**Setting the volume per atom of Sc2GeTe2Se2 (I-4m2): a search over biaxial strain in the (001) plane**

At which biaxial strain in the (001) plane does the volume per atom of Sc2GeTe2Se2 (I-4m2) reach 25.7 Å³, within 0.1 Å³? This is answered with LDA calculations in CP2K. Runs are available only at -1.6, -0.8, 0, +0.8 and +1.6 %.

At 0 % the result is 25.0 Å³.

The last result was too low. Given that stretching a crystal usually gives it more volume, +1.6 % is chosen next. It yields 25.7 Å³. This is within tolerance. The search ends.